# Search among crystals of three elements for a target effective hole mass

Which of 11 crystals of three elements has an effective hole mass of 1.286 mₑ within 0.060 mₑ? Candidates are calculated one after the other with SCAN in VASP.

Values of band gap for each candidate, from earlier calculations, are listed below.

| candidate | band gap (eV) |
|---|---|
| ScInN2 (R-3m) | 2.3 |
| HfSi2C3 (P6_3mc) | 1.3 |
| Ba3SeS2 (P-6m2) | 2.5 |
| HfSn3O8 (P-42m) | 2.4 |
| NaLiO (P6_3/mmc) | 4.0 |
| Mg6Sb3As (R-3m) | 0.5 |
| AlGaO3 (I4/mcm) | 1.0 |
| YAlO3 (P3m1) | 3.5 |
| Al3GaSb4 (P-4m2) | 1.0 |
| CsGeCl3 (cubic perovskite) | 1.0 |
| In2CdS4 (spinel) | 1.7 |

Among crystals of three elements, a larger band gap has mostly been found together with a larger effective hole mass in earlier results. This trend is used to select candidates.

Mg6Sb3As is calculated first and gives 0.363 mₑ.

The result falls short of the target. The next candidate has a larger band gap: ScInN2 (2.3 eV), which gives 0.420 mₑ.

Below target. Next is NaLiO, with a larger band gap (4.0 eV). Result: 1.567 mₑ.

From a straight line through the two most recent results, the target lies at a band gap of about 3.6 eV. The next run is therefore YAlO3 (band gap 3.5 eV), giving 1.321 mₑ.

This meets the target of 1.286 mₑ, so the search ends with this crystal after four runs.